# Search among crystals of three elements for a given volume per atom

Search among 13 crystals of three elements for a volume per atom of 31.665 Å³, within 0.800 Å³. Each candidate is calculated separately with PBE, using CP2K. The mean atomic mass is already known for each candidate and is listed below.

| candidate | mean atomic mass (u) |
|---|---|
| Mg2GeO4 (P-3m1) | 26 |
| NiPtS2 (Pmmm) | 79 |
| MgZn3S4 (P3m1) | 44 |
| ZrSiC2 (P6_3mc) | 36 |
| Ga3SbP2 (I-4m2) | 65 |
| Zr2RuN3 (P-3m1) | 54 |
| MgSiN2 (R3m) | 20 |
| ScAlBi2 (R3m) | 122 |
| Al2GaN3 (P3m1) | 28 |
| WMoS6 (P4mm) | 59 |
| MgCo2O4 (spinel) | 29 |
| CuBiBr4 (Cmmm) | 99 |
| InNiPd2 (F-43m) | 97 |

Among crystals of three elements, a higher mean atomic mass has mostly gone with a larger volume per atom in earlier results. The search uses this as a guide.

The first candidate is Mg2GeO4. Its volume per atom comes out at 11.660 Å³.

The value is below the target. The next candidate, CuBiBr4, has a higher mean atomic mass of 99 u and yields 31.589 Å³.

This crystal meets the target 31.665 Å³ within the tolerance, so it is the one sought. The search ends after two runs.